Pressure as a means of setting the Grüneisen parameter of InP (zinc blende)

For InP (zinc blende), the pressure is sought that yields a Grüneisen parameter of 0.58, with a tolerance of 0.02. Answers are obtained from PBEsol calculations carried out with Quantum ESPRESSO 7.5. The available runs are restricted to settings of 0, 2, 4 and 6 GPa.

We begin at 4 GPa, which gives 0.33.
The result falls short of the target. As the direction of the dependence is not yet known, a further run at 0 GPa is performed, yielding 0.59.
The result agrees with the target of 0.58 within the tolerance, which concludes the search.
The interpolated setting for exactly 0.58 is approximately 0.15 GPa.